## The strain along [0001] under uniaxial stress at which BaTiO3 (R3m) reaches a target band gap

The aim here is to find the strain along [0001] under uniaxial stress that gives BaTiO3 (R3m) a band gap of 3.43 eV within 0.03 eV. All calculations were done with G0W0@PBE in VASP. I took the geometries from a prior relaxation with PBEsol. Only -3, -1.5, 0, +1.5 and +3 % can be used as settings.

I started at 0 %, which gives 3.80 eV. Because the result is too high and a single point gives no direction, the next run was at +3 %. It yields 4.11 eV. A linear estimate from the last two points gives about -3.6 %, so I chose the nearest available setting, -3 %. This yields 3.45 eV. The value is within the tolerance, so the search was complete after three runs.

The table below lists all runs described above, in the order in which I carried them out.

```
strain (%)	band gap (eV)
0	3.80
3	4.11
-3	3.45
```